## Dependence of the mean nearest-neighbour distance of SiC (zinc blende) on pressure

The aim is to find the pressure for which SiC (zinc blende) has a mean nearest-neighbour distance of 1.874 Å, to within 0.001 Å. Calculations with PBE, carried out in VASP, serve this purpose. For this purpose, computations are limited to the values 0, 2, 4 and 8 GPa.

The starting point is 0 GPa, which gives 1.896 Å. It is known that pressure usually brings the atoms closer together. As the value at this stage is too high, the search proceeds to 2 GPa, which gives 1.890 Å.

A straight line fitted to the last two values meets the target at approximately 7.3 GPa. The run at 8 GPa, the setting closest to this estimate, returns 1.874 Å. The value falls within the accepted tolerance, which brings the search to an end after three runs.